**Search over biaxial strain in the (0001) plane for a target volume per atom of ScInCu2O4 (P-3m1)**

Goal: a volume per atom of 13.27 Å³ (tolerance 0.03 Å³) for ScInCu2O4 (P-3m1), by adjusting the biaxial strain in the (0001) plane. Method: PBE in VASP. My runs are restricted to a fixed set of settings, namely -3, -2, -1 and 0 %.

I started at -3 % and obtained 13.09 Å³. At this point the result is too low. I know that stretching a crystal usually gives it more volume, so the next setting to try is -1 %. It gave 13.48 Å³.

A straight line through the last two runs reaches the target at about -2.1 %. The nearest available setting is -2 %, which gave 13.28 Å³. The result lies within the tolerance of the target, so no further runs are needed.

The following table gives each run I performed, in the order in which it was done.

| strain (%) | volume per atom (Å³) |
|---|---|
| -3 | 13.09 |
| -1 | 13.48 |
| -2 | 13.28 |